Find which of 9 films with (0001) faces that contain germanium has a density of states near the Fermi level within 0.02 states/eV per atom of 0.32 states/eV per atom. Each candidate is calculated in turn, using PBEsol in GPAW 26.7.0.

Earlier calculations give the mean nearest-neighbour distance of each candidate, listed below.

| candidate | crystal structure | film | mean nearest-neighbour distance (Å) |
|---|---|---|---|
| GePb(0001) | – | 12 Å, Ge at the surface | 3.044 |
| Ta5Ge6As4(0001) | – | 11 Å, As at the surface | 2.636 |
| TaAlGe(0001) | – | 9 Å, Al at the surface | 2.636 |
| Fe3Ge(0001) | P6_3/mmc | 6.2 Å | 2.485 |
| VGe2(0001) | P6_222 | 4.4 Å | 2.501 |
| TaGe2(0001) | P6_222 | 11.2 Å | 2.605 |
| Ga2Pt2Ge(0001) | – | 10 Å, Ge at the surface | 2.579 |
| TaGeAs(0001) | – | 9 Å, As at the surface | 2.637 |
| Ge(0001) | P6_3/mmc | 5.0 Å | 2.817 |

We are guided by earlier results for films with (0001) faces that contain germanium: where the mean nearest-neighbour distance is larger, the density of states near the Fermi level is mostly lower.

Candidate 1 is Ga2Pt2Ge(0001), with a density of states near the Fermi level of 0.47 states/eV per atom. Above target, so the next candidate has a larger mean nearest-neighbour distance. This is TaGeAs(0001), at 2.637 Å, giving 0.42 states/eV per atom. From the last two results, a straight line places the target at about 2.753 Å in mean nearest-neighbour distance. We take Ge(0001) (2.817 Å) and obtain 0.32 states/eV per atom. Ge(0001) meets the target with 0.32 states/eV per atom, after three runs.